Finding a given longitudinal speed of sound among crystals that contain gold

The target is a longitudinal speed of sound of 3.41 km/s, within 0.10 km/s. The candidates are 14 crystals that contain gold. They are calculated one after the other with SevenNet-l3i5 in SevenNet.

Below are the candidates with their volume per atom, taken from earlier calculations.

| candidate | structure | volume per atom (Å³) |
|---|---|---|
| Cu3AuO2 | R-3m | 14.0 |
| LiMg2Au | R-3m | 18.7 |
| InAu2Pd | P3m1 | 18.7 |
| LaAlAu | P6_3/mmc | 24.8 |
| Fe3Ni8Au | Pmmm | 11.7 |
| Ni2AuSn | Ama2 | 15.3 |
| Al2CuAuO4 | P-6m2 | 10.9 |
| Cs2AuF4 | I4/mmm | 22.4 |
| NiCu2AuSn4 | P3m1 | 19.7 |
| Ca2AuO3 | C2/m | 14.4 |
| AuPd2Sn | Ama2 | 17.5 |
| In3CuAu2 | P-3m1 | 22.0 |
| Au3AsSe3 | R3c | 24.7 |
| LiTa2AuO6 | R3 | 12.0 |

Among crystals that contain gold, those with a larger volume per atom mostly have a lower longitudinal speed of sound. We use this trend to choose the next candidate. LiMg2Au is calculated first and gives 3.19 km/s. The value falls short. A smaller volume per atom should help, so Ni2AuSn (15.3 Å³) is next. It gives 3.65 km/s. A linear estimate from the last two results points to a volume per atom of about 17.1 Å³. The closest candidate left is AuPd2Sn, with 17.5 Å³. Its result is 3.41 km/s. This crystal meets the target. No further candidates are needed.